## Search over pressure for a wanted density of ZrTa4C5 (R-3m)

Calculations with MACE-MPA-0 in MACE 0.3.16 determine the pressure that brings the density of ZrTa4C5 (R-3m) to 12.995 g/cm³ within 0.020 g/cm³. The available settings are limited to 0, 5, 10 and 15 GPa.

At 0 GPa: 12.654 g/cm³. It is known that pressure raises the density. With the value too low, this favours 5 GPa, which gives 12.826 g/cm³. A straight line through the last two results points to about 9.9 GPa. The nearest setting, 10 GPa, gives 12.990 g/cm³. With 12.990 g/cm³ at 10 GPa, the target of 12.995 g/cm³ is met after three runs.